A target minimum direct gap among crystals of space group C2

This exercise looks for a minimum direct gap of 3.28 eV, within 0.20 eV, among 15 crystals of space group C2. Candidates are run one after the other with r2SCAN in VASP. The table below lists the mean nearest-neighbour distance of each candidate from earlier calculations.

```
candidate     mean nearest-neighbour distance (Å)
Si2GeSnO8                                    1.66
V2Pb3O8                                      1.88
K2TaNbO6                                     2.10
Zn4SiSn3P8                                   2.36
Si2GeCO8                                     1.53
Sc3Ga2InN6                                   2.18
Sc2In2P3F3                                   2.26
Ga2In3As5                                    2.51
YScSi2O7                                     1.73
Si2CO6                                       1.48
AlGa2P3                                      2.36
ZnCu2GeSe2S2                                 2.31
TaNbAl2O8                                    1.84
AlInCdTe2S2                                  2.45
CdAg2SiSe2S2                                 2.33
```

For crystals of space group C2, earlier results link a larger mean nearest-neighbour distance to a smaller minimum direct gap in most cases. The choice of candidates follows this rule.

The search begins with Sc2In2P3F3, which gives 0.87 eV. We need a higher value and therefore a smaller mean nearest-neighbour distance. The next candidate, TaNbAl2O8 (1.84 Å), yields 3.39 eV. This crystal meets the target of 3.28 eV, and the search stops here.